The band gap of crystals that contain oxygen: a targeted search

The question is which of 13 crystals that contain oxygen has a band gap of 0.7 eV, within 0.1 eV. We calculate the band gap for one candidate at a time, with PBE+D3 in CP2K. We begin from values obtained in earlier calculations. The volume per atom of each candidate is shown below.

```json
[
  {"candidate": "AlGa2InO6", "structure": "Cm", "volume per atom (Å³)": 11.40},
  {"candidate": "AlAgO2", "structure": "R-3m", "volume per atom (Å³)": 11.14},
  {"candidate": "ZnSn3O4", "structure": "Pmm2", "volume per atom (Å³)": 17.91},
  {"candidate": "AsHO3", "structure": "R-3", "volume per atom (Å³)": 8.95},
  {"candidate": "Ca2O", "structure": "R-3m", "volume per atom (Å³)": 21.47},
  {"candidate": "BAsO4", "structure": "I-4", "volume per atom (Å³)": 11.61},
  {"candidate": "BaAu2O4", "structure": "I4_1/a", "volume per atom (Å³)": 15.98},
  {"candidate": "BaSrBi4O12", "structure": "P2/m", "volume per atom (Å³)": 17.64},
  {"candidate": "MgZnO2", "structure": "Cm", "volume per atom (Å³)": 12.34},
  {"candidate": "SnPbO2", "structure": "P4mm", "volume per atom (Å³)": 19.77},
  {"candidate": "LiBrO3", "structure": "R3m", "volume per atom (Å³)": 16.11},
  {"candidate": "MgZnO2", "structure": "R3m", "volume per atom (Å³)": 12.28},
  {"candidate": "ZnCdSn2O4", "structure": "I4mm", "volume per atom (Å³)": 17.85}
]
```

Earlier results for crystals that contain oxygen show that those with a larger volume per atom mostly have a smaller band gap. This guides the choice of the next candidate.

The first candidate is AlGa2InO6. Its band gap comes out as 1.7 eV.

We are above the target and go to a larger volume per atom: the calculation for BaAu2O4, with a volume per atom of 15.98 Å³, yields 1.4 eV.

That is too high, so a crystal with a larger volume per atom is next: ZnSn3O4, with a volume per atom of 17.91 Å³. It gives 0.7 eV.

This crystal is therefore the one we were looking for, and the search ends after three runs.